For ZnCd2S3 (I-4m2), the goal is a volume per atom of 22.990 Å³ within 0.010 Å³, and the strain along [100] under uniaxial stress that gives it is sought through PBEsol calculations in VASP. The available settings were limited to 0, +1, +2 and +3 %.

Starting at 0 %, the calculation gives 22.818 Å³. With the value too low, the choice of the next setting follows from the fact that stretching a crystal usually gives it more volume. It is +2 %, with a result of 22.957 Å³. That step was in the right direction yet too small. Going further, to +3 %, gives 23.019 Å³. None of the settings meets the tolerance. The results for +2 % and +3 %, which are neighbours, lie on either side of 22.990 Å³. Closest is +3 % with 23.019 Å³, and linear interpolation between the two places the target near +2.5 %.